# Search for a maximum zone-centre phonon frequency without LO shift target among crystals of space group I4/mmm

This section searches 10 crystals of space group I4/mmm for a maximum zone-centre phonon frequency without LO shift of 550.52 cm⁻¹ within 20.00 cm⁻¹, calculating one candidate after another with GFN1-xTB in tblite 0.8.0.

Values of mean nearest-neighbour distance for the candidates, from earlier calculations:

\begin{tabular}{lr}
\hline
candidate & mean nearest-neighbour distance (Å) \\
\hline
Ti3VC4 & 2.089 \\
Ag5Br4F & 2.627 \\
CdPb4Se5 & 2.917 \\
Ag5I4F & 2.752 \\
ZnPb4Se5 & 2.905 \\
TaW6 & 2.788 \\
Ag5Cl4F & 2.566 \\
Cu5Cl4F & 2.379 \\
ZrV4N5 & 1.929 \\
C & 1.520 \\
\hline
\end{tabular}

Rule from earlier results, limited to crystals of space group I4/mmm: a larger mean nearest-neighbour distance mostly goes with a lower maximum zone-centre phonon frequency without LO shift. This rule guides the choice.

Starting with Ag5I4F, the calculated maximum zone-centre phonon frequency without LO shift is 168.94 cm⁻¹. The value is below the target, which calls for a smaller mean nearest-neighbour distance. Cu5Cl4F, at 2.379 Å, gives 286.26 cm⁻¹. A linear estimate gives about 1.539 Å for the mean nearest-neighbour distance required. Among the candidates not yet calculated, C is closest at 1.520 Å. Its result is 1352.71 cm⁻¹. A straight line through the last two results puts the target at a mean nearest-neighbour distance of about 2.166 Å. Of the crystals left, Ti3VC4 comes nearest, with 2.089 Å, and gives 564.29 cm⁻¹. This crystal is the one sought, and the search ends after four runs.